### Finding a crystal with a set defect formation energy among point defects in crystals that contain silicon

For 9 point defects in crystals that contain silicon, PET-MAD-S 1.6+D3(BJ) calculations in UPET 0.3.1 determine the defect formation energy one crystal at a time until one matches 2.087 eV within 0.200 eV. Earlier calculations give the outward shift of the neighbours of each candidate, listed below.

| candidate | crystal structure | defect | mean outward shift of neighbours (Å) |
|---|---|---|---|
| TiSiC2 | P6_3mc | Si-on-C antisite (next to 3 Si and 1 Ti), cell of 32 atoms | 0.302 |
| Ti2Pt2SiGe | R3m | Si vacancy, cell of 23 atoms | 0.059 |
| SiSnSe2S2 | C2 | Si-on-Sn antisite, +3% biaxial strain in the (001) plane, cell of 30 atoms | -0.265 |
| SiGe5N8 | Pm | Si-on-Ge antisite (site 5 of 5), cell of 28 atoms | -0.080 |
| HfPtSi | Pnma | Hf vacancy, cell of 23 atoms | -0.028 |
| Ga2Si2O7 | C2/m | Si-on-Ga antisite, cell of 33 atoms | -0.233 |
| SiSe2 | Ibam | Se vacancy, cell of 35 atoms | -0.029 |
| Zn2SiGeAs4 | I-4 | As vacancy, cell of 39 atoms | -0.046 |
| SiGe2Sn | I-42d | Ge-on-Sn antisite, −3% biaxial strain in the (001) plane, cell of 32 atoms | -0.116 |

Among point defects in crystals that contain silicon, a larger outward shift of the neighbours mostly goes with a higher defect formation energy, according to earlier results. The search uses this to pick candidates.

We start with the Si-on-Sn antisite in SiSnSe2S2, whose defect formation energy comes out as -0.369 eV. That is too low, so the next candidate has a larger outward shift of the neighbours: the Si-on-Ge antisite in SiGe5N8, at -0.080 Å. It gives -2.482 eV. With the Si-on-Ge antisite in SiGe5N8, the value moves away from the target, which shows that the outward shift of the neighbours is not the only factor at work. Since the value is too low, we move to a larger outward shift of the neighbours and calculate the Si-on-C antisite in TiSiC2 (0.302 Å), which yields 2.008 eV. After three runs, the Si-on-C antisite in TiSiC2 reaches 2.008 eV, within the tolerance.